## A prescribed band gap for AlSb (zinc blende) and the thickness of a film with (110) faces required to reach it

The aim is to find the thickness of a film with (110) faces that brings the band gap of AlSb (zinc blende) to 0.448 eV, within 0.010 eV. This is done by a sequence of calculations with WC in Quantum ESPRESSO. The geometries had been obtained in advance by relaxation with PBEsol. The settings open to calculation are restricted to 6.5, 10.9, 15.2 and 19.6 Å.

The starting point is 15.2 Å, for which 0.474 eV is found. The value obtained is too high. To establish which way to go, a further run is carried out at 6.5 Å, which yields 0.000 eV. With the target enclosed by the runs at 6.5 Å and 15.2 Å, the intermediate setting 10.9 Å is chosen next. It gives 0.449 eV. The tolerance is thereby met, and no further runs are needed.